Calculations with PBEsol in VASP are used to find the pressure at which the density of ScInO3 (P6_3/mmc) is 5.453 g/cm³, within 0.009 g/cm³. The available runs are restricted to 0, 1.5, 3, 4.5 and 6 GPa, and no intermediate settings can be computed.

The initial run is made at 0 GPa and yields 5.359 g/cm³. The current value is too low. It is known that pressure raises the density. The search therefore moves to 1.5 GPa, which yields 5.408 g/cm³. From a linear estimate based on the last two runs, the target lies at about 2.9 GPa. The next run is therefore made at 3 GPa, the nearest available setting, and gives 5.455 g/cm³. This value meets the target of 5.453 g/cm³ within the tolerance, and no further run is needed.